Using PBE+D3(BJ) in VASP 6.6.1, we search for the strain along [010] under uniaxial stress at which the uniaxial stress of W2MoSeS5 (Cm) equals -2.3 GPa within 0.4 GPa. Keep in mind that runs exist for -2, -1, +1 and +2 % only.

Starting at -2 %, we obtain -4.8 GPa. The current value is too low. We know that more stretching needs more tensile stress. That points to +1 % as the next setting, and it gives 2.1 GPa. The linear estimate from the last two runs is about -0.9 %. Of the available settings, -1 % is nearest. It gives -2.3 GPa. The result is within the tolerance, and the search is finished after three runs.